For GaBO3 (R-3c), the strain along [0001] under uniaxial stress is sought at which the lattice thermal conductivity at 300 K equals 15.94 W/(m K) within a tolerance of 0.20 W/(m K). The lattice thermal conductivity at 300 K is calculated with PBEsol using VASP 6.6.1. Calculations are available only at -1.6, -0.8, 0, +0.8 and +1.6 %.

The first run, at −0.8 %, gives 17.68 W/(m K). Since the result exceeds the target and the direction of the dependence is not yet known, a further run follows at −1.6 %. The result there is 18.48 W/(m K). On a linear estimate from the last two points, the target would be met at about +0.94 %. A run at +0.8 %, the nearest setting available, gives 15.94 W/(m K). This is within the tolerance of the target, and the search ends here.

All runs are listed in the following table in the order of their execution.

```
strain (%)  lattice thermal conductivity at 300 K (W/(m K))
−0.8                                                  17.68
−1.6                                                  18.48
0.8                                                   15.94
```